**Search among crystals of space group P4/nmm for a target maximum instantaneous d-shell moment**

Goal: among 11 crystals of space group P4/nmm, a crystal with a maximum instantaneous d-shell moment of 1.84 μB (within 0.10 μB). Each candidate was run singly with PBEsol+DMFT in w2dynamics. Before these runs, the structures had been relaxed using r2SCAN. The DMFT results are for the paramagnetic state at 600 K.

The table below records the maximum lasting d-shell moment of the candidates, taken from earlier calculations.

| candidate | max. lasting moment of a d shell (μB) |
|---|---|
| TaV | 0.409 |
| HfTiGe | 0.233 |
| CrWPO | 3.370 |
| VAu | 0.749 |
| PtRh | 0.190 |
| MnPbPF | 3.954 |
| NiPdGe | 0.019 |
| CaMnPF | 4.165 |
| CrWSbO | 3.623 |
| CrWAsO | 3.494 |
| NbCrN | 0.118 |

Previous results for crystals of space group P4/nmm had shown that the maximum instantaneous d-shell moment was mostly larger where the maximum lasting d-shell moment was larger. This was used to pick candidates.

The first crystal calculated was HfTiGe, with a result of 1.64 μB. Below target, so the search went to TaV, whose maximum lasting d-shell moment of 0.409 μB is larger. Result: 1.91 μB. That matched the target of 1.84 μB within the tolerance, and the search among crystals stopped here.